**Effective hole mass across crystals of space group Cm: search for a target value**

Among 10 crystals of space group Cm, I searched for one whose effective hole mass is 0.25 mₑ to within 0.01 mₑ. Each candidate was calculated separately with r2SCAN in VASP 6.6.1.

From earlier calculations I already have the band gap for every candidate, as shown in the following table.

<table>
<tr><th>candidate</th><th>band gap (eV)</th></tr>
<tr><td>Al2Ga5InAs8</td><td>1.088</td></tr>
<tr><td>Al5AsP4</td><td>1.824</td></tr>
<tr><td>ZnCd2HgS4</td><td>1.210</td></tr>
<tr><td>SiGeN2O</td><td>4.283</td></tr>
<tr><td>AlGaIn3AsP4</td><td>1.335</td></tr>
<tr><td>Ga5AsP4</td><td>1.752</td></tr>
<tr><td>ZnCd3Te4</td><td>1.218</td></tr>
<tr><td>Ga6AsP5</td><td>1.759</td></tr>
<tr><td>In5AsP4</td><td>0.809</td></tr>
<tr><td>Ba4Y2ScInSe10</td><td>1.893</td></tr>
</table>

Among crystals of space group Cm, earlier results indicate that a larger band gap usually comes with a larger effective hole mass. This tells me which candidate to try.

I began with Al2Ga5InAs8, whose effective hole mass I calculated as 0.17 mₑ. The result is below the target. Next came ZnCd3Te4, with a larger band gap of 1.218 eV, which gave 0.26 mₑ. With this result inside the tolerance, I have found the crystal, after two runs.